## A crystal with a chosen formation energy from among crystals of space group P2_1/c that contain oxygen

Among 10 crystals of space group P2_1/c that contain oxygen, we look for one whose formation energy comes to -1.337 eV/atom within 0.070 eV/atom, calculating the formation energy with PBE+U in VASP 6.6.1 for one candidate after another. Previous calculations have already established the volume per atom of the candidates, and these values are listed here.

```
candidate,volume per atom (Å³)
Ca2VOsO6,11.7
FeNi2P2O8,11.4
V2CuN2O10,14.3
Y2MnCrO6,11.5
LiFe3O2F6,11.2
Y2TiCoO6,11.6
V2Cu6O7,12.6
Ho2MnNiO6,11.1
Rb2Co2Ag4O5,22.0
Na3MnO3,14.3
```

For crystals of space group P2_1/c that contain oxygen, earlier results suggest a simple guide: a larger volume per atom usually comes with a higher formation energy. The choice of candidates follows this rule. The search starts with LiFe3O2F6, and the result is -2.500 eV/atom. To raise the result, a crystal with a larger volume per atom is chosen, namely V2CuN2O10 at 14.3 Å³, and it yields -1.344 eV/atom. With this value inside the tolerance, the crystal in question has been found.